At which share of Se replaced by S does the lattice parameter a of NbPSe (Immm) reach 5.85 Å, within 0.01 Å? PET-MAD-S 1.6 calculations in UPET 0.3.1 answer this. The set of possible settings consists of 0, 25, 50, 75 and 100 % and nothing in between.

A first run at 25 % returns 5.93 Å. The result lies above the target. To find the direction, we run at 50 %, which yields 5.91 Å. Still short of the target, we step further to 100 %, which returns 5.85 Å. That is close enough to the target 5.85 Å, and the search ends. It takes three runs in total.